Target: a mean nearest-neighbour distance of 1.9040 Å, within 0.0500 Å, among 13 crystals that contain silver. Each candidate is calculated in turn using r2SCAN+D4 in VASP.

The table gives the known mean atomic mass for every candidate.

```
candidate           mean atomic mass (u)
TlAgSe2 (I-4m2)                      118
Ag5PS4Cl2 (Amm2)                      64
InAg (P4/mmm)                        111
LiAg3 (Cu3Au type)                    83
MgAgSb (P4/nmm)                       85
Al2AgAuO4 (P-6m2)                     53
GaInAg2Te4 (Fmm2)                    114
LiAg (R-3m)                           57
AgTe2Se (I4/mmm)                     111
AgBO2 (I-42d)                         38
AgBiO2 (R-3m)                         87
AgTe3 (Im-3m)                        123
Al2CuAgO4 (P-6m2)                     36
```

For crystals that contain silver, earlier data link a higher mean atomic mass to a larger mean nearest-neighbour distance in most cases, and this steers the selection.

A first calculation, for MgAgSb, gives 2.9038 Å.

Above target. Next is Al2CuAgO4, whose mean atomic mass is lower, at 36 u. It returns 1.9124 Å.

Close enough to 1.9040 Å, so this crystal is the one looked for.